### Finding the biaxial strain in the (0001) plane that gives Al2O3 (R-3c) a chosen density

At what biaxial strain in the (0001) plane does the density of Al2O3 (R-3c) come to 4.05 g/cm³, give or take 0.01 g/cm³? This search answers the question with PBE+D3 calculations run in CP2K 2026.2. Runs are available at -2, -1, 0, +1 and +2 % and at no other settings.

We begin at 0 % and obtain 3.93 g/cm³.

The value obtained so far is too low. Since stretching a crystal usually lowers its density, the next run uses -2 %, which gives 4.05 g/cm³.

This is within the tolerance, so the search is complete.